# Protocol: setting the uniaxial stress of Pt2SiGe (Pmc2_1) through the strain along [010] under uniaxial stress

We look for the strain along [010] under uniaxial stress that brings the uniaxial stress of Pt2SiGe (Pmc2_1) to −2.04 GPa within 0.30 GPa, calculating with LDA in Quantum ESPRESSO 7.5. Within this protocol, a run can be made at each of -1.5, -0.75, +0.75 and +1.5 %, and at no setting outside this list.

At −0.75 %, the starting point, the calculation gives −1.36 GPa.

The present result is too high, and more stretching needs more tensile stress. This points to −1.5 % as the next setting. There the value comes out at −2.71 GPa. Settings −1.5 % and −0.75 % are adjacent, and their results enclose the target of −2.04 GPa. Both miss it by more than the tolerance. The best available choice is −1.5 %, which gives −2.71 GPa. A straight line between the two points crosses the target near −1.13 %.